At which biaxial strain in the (001) plane does the in-plane stress of Li9BiSb2 (Immm) reach 1.26 GPa, within 0.10 GPa? Calculations with PBEsol in the unnamed code answer this. Runs are possible only at -1.5, -0.75, +0.75 and +1.5 %.

Start at −0.75 %. The result is −0.70 GPa. The value so far is too low. We know that more stretching needs more tensile stress. So the next setting is +1.5 %. It gives 1.24 GPa. The value lies within the tolerance, so we stop.